Pressure and the lattice parameter a of NiAs (NiAs type)

This search determines the pressure that brings the lattice parameter a of NiAs (NiAs type) to 3.548 Å (tolerance 0.003 Å). Each run is an r2SCAN calculation in VASP. Runs are available only at 0, 2, 4 and 8 GPa.

A first calculation at 2 GPa yields 3.588 Å. The current value is too high, and pressure usually shortens the lattice parameters. This points to 4 GPa as the next setting. It gives 3.573 Å. A straight line through the last two runs reaches the target at about 7.3 GPa. The nearest available setting, 8 GPa, gives 3.547 Å. This meets the target of 3.548 Å within the allowed deviation. No further runs are needed.

The complete set of runs, in the order they were made, appears in the table below.

| pressure (GPa) | a (Å) |
|---|---|
| 2 | 3.588 |
| 4 | 3.573 |
| 8 | 3.547 |